Finding the biaxial strain in the (010) plane that gives Zn2CdHgS4 (Cm) a set minimum direct gap

The minimum direct gap of Zn2CdHgS4 (Cm) depends on the biaxial strain in the (010) plane. We look for the setting that gives 1.33 eV, within 0.01 eV. Each run uses r2SCAN in VASP 6.6.1. The runs exist for -3.6, -2.4, -1.2 and 0 %, and for no other settings.

The search starts at 0 %, with a result of 1.29 eV. With the first run placed at the extreme end of the range and its result too low, the search could only move in one direction. -2.4 % was therefore tried next, giving 1.36 eV. The last two runs give a linear estimate of about -1.4 %. We choose -1.2 %, the closest setting, and find 1.33 eV. This meets the target of 1.33 eV. The search ends.